Finding the strain along [100] under uniaxial stress that gives Fe3NiPdPt (Amm2) the wanted transverse strain

Here's a search for the strain along [100] under uniaxial stress at which Fe3NiPdPt (Amm2) has a transverse strain of 0.13 % (tolerance 0.03 %). All runs are SevenNet-0, done in SevenNet. For reference, the setup only allows runs at -1.6, -0.8, +0.8 and +1.6 %.

First run: +1.6 %, giving −0.34 %.

The value so far is too low. Since a crystal that is stretched in one direction usually shrinks across it, the next setting to try is −0.8 %, which gave 0.13 %. Good enough, as it's inside the tolerance, and the search ends there.